We want the share of Pd replaced by Pt at which Pd2SiGe (Pmn2_1) has a lattice parameter c of 6.1812 Å. A deviation of up to 0.0100 Å is acceptable. The calculations use PET-MAD-S 1.6 in UPET. The calculations are limited to the settings 0, 25, 50, 75 and 100 %.

At 75 %, the calculation gives 6.0789 Å.

We are below the target. To find the direction, we make a second run at 25 %. It yields 6.1812 Å. The tolerance is met. The search took two runs.